To find the share of Zn replaced by Mg that gives Zn (hcp) a volume per atom of 15.490 Å³ within 0.400 Å³, I ran PBEsol calculations in VASP. The setup allows runs at 0, 25, 50, 87.5 and 100 % and at no other settings.

I started at 100 %, which gives 22.490 Å³. With the first run at the limit of the range giving a value that was too high, every remaining setting lies on one side of it. Next in line was 50 %, which gave 17.152 Å³.

A straight line through the last two runs reaches the target at about 34 %. The nearest available setting is 25 %, which gives 15.448 Å³. That is within the tolerance of the target, so the search ends here.